# Crystals that contain tin: selection by band gap

This section searches 11 crystals that contain tin for one with a band gap of 2.3 eV to within 0.1 eV, calculating the band gap of each candidate in turn with AM05 in Quantum ESPRESSO 7.5. The crystal structures were relaxed beforehand with PBEsol.

For all candidates the mean atomic mass is available in advance, as listed below.

```
candidate   structure  mean atomic mass (u)
PtSn2        fluorite                144.17
SnO2            I-42d                 50.24
Si2SnO6            C2                 30.10
Ba3Ti2SnO9       Pmm2                 51.36
ZrHf2SnO8        Pmm2                 57.91
SnPb4Te4Se        R3m                153.69
TiGeSn2O8         R3m                 40.49
TiSnPb2O6      P4/mmm                 67.70
Ca3SnO          Pm-3m                 50.99
Cd3SnO          Pm-3m                 94.39
GeSn5N8         F-43m                 55.59
```

The selection uses a trend seen in earlier results for crystals that contain tin: a higher mean atomic mass mostly comes with a smaller band gap.

The first candidate is GeSn5N8. Its band gap comes out as 0.4 eV.

Below target, so the next choice is Si2SnO6, with a lower mean atomic mass of 30.10 u. It yields 3.4 eV.

From the last two results, a linear estimate places the target at a mean atomic mass of about 39.45 u. The candidate nearest to this is TiGeSn2O8, with a mean atomic mass of 40.49 u. It gives 2.5 eV.

The straight line through the two latest results reaches the target near a mean atomic mass of 42.80 u. The nearest candidate left is SnO2, at 50.24 u, which gives 2.4 eV.

This is within the tolerance of the target, so this crystal is the one sought.